We search 11 silicon vacancies for a defect formation energy of 9.4 eV, within 0.4 eV, using PBE calculations in Quantum ESPRESSO 7.5, one candidate after another. Before starting, look at the outward shift of the neighbours of the candidates, which earlier calculations provide:

```
candidate  crystal structure                                                                defect  mean outward shift of neighbours (Å)
SiSn                     R3m                  Si vacancy (next to 1 Si and 3 Sn), cell of 31 atoms                                  −0.3
Si5GeN8                 R-3m                            Si vacancy (4-fold site), cell of 27 atoms                                   0.2
CaAl2Si2               P-3m1  Si vacancy, +1% biaxial strain in the (0001) plane, cell of 29 atoms                                  −0.1
SiS2                   I-42d                                          Si vacancy, cell of 23 atoms                                  −0.5
Si14GeSn               P-42m                            Si vacancy (site 4 of 5), cell of 31 atoms                                  −0.4
Si3N4                   P31c                            Si vacancy (site 1 of 2), cell of 27 atoms                                   0.5
Si3GeO8                 Cmmm                            Si vacancy (site 1 of 2), cell of 23 atoms                                   0.1
LuSi2                 P6/mmm                                          Si vacancy, cell of 35 atoms                                  −0.7
ZrMoSi                  Fmmm                                          Si vacancy, cell of 23 atoms                                   0.0
TiNbSi4                 Amm2                            Si vacancy (site 3 of 4), cell of 29 atoms                                   0.0
Si5C                    C2/m                            Si vacancy (site 4 of 5), cell of 23 atoms                                  −0.5
```

Among silicon vacancies, earlier results show that a larger outward shift of the neighbours mostly goes with a higher defect formation energy. We use this to choose the next candidate. First, the Si vacancy in CaAl2Si2 is calculated, giving 1.8 eV. With the value below the target, the Si vacancy in Si5GeN8 is chosen for its larger outward shift of the neighbours of 0.2 Å. It yields 9.6 eV. Here the search ends, since this is the crystal we wanted.